### A search among crystals that contain sulfur for a given band gap: progress report

Using HSE06@PBE in GPAW 26.7.0, we calculate the band gap of 9 crystals that contain sulfur one at a time until we find one at 1.66 eV, within 0.04 eV. We did not relax the structures with the same method. They had been relaxed with PBE+D3(BJ) before these calculations.

Below is the mean atomic mass of each candidate, which is available before any of the new calculations.

```
candidate,structure,mean atomic mass (u)
WSeS,P6_3mc,98
HfSn4Se2S8,P3m1,71
CdS,wurtzite,72
SrBiS2F,P4/nmm,76
Hg3Bi2S2Cl8,C2/m,91
Sn4SeS7,Cm,65
WTeS,C2/m,114
Ga4Te2SeS,Pm,81
Bi2Sb2Se3S3,Pm,99
```

Earlier results for crystals that contain sulfur show that those with a higher mean atomic mass mostly have a smaller band gap. We use this to guide the choice of candidates.

1. For the first candidate, CdS, the result is 2.08 eV.
2. Since the value is too high, we picked Ga4Te2SeS, which has a higher mean atomic mass of 81 u. The result is 1.03 eV.
3. Drawing a straight line through the last two results, we expect the target at a mean atomic mass of roughly 76 u. SrBiS2F, with 76 u, is the nearest remaining candidate and gives 1.25 eV.

The search has ended without a match. Taken together, the results so far and the rule that guided the search place the wanted crystal at mean atomic mass between 72 u and 76 u, but none of the untried candidates falls in that range. The nearest result came from SrBiS2F, at 1.25 eV.